We want the pressure that brings the volume per atom of AlGa2In2P5 (R3m) to 23.168 Å³. A deviation of up to 0.020 Å³ is accepted. The runs use GFN1-xTB, in tblite. Only a fixed set of settings is allowed: 0, 0.5, 1 and 1.5 GPa.

Run one, at 0.5 GPa, returns 23.341 Å³. The result so far is too high. Physics gives a guide here: pressure lowers the volume per atom. Following it, we choose 1 GPa and obtain 23.180 Å³. The target is met, so the search finishes.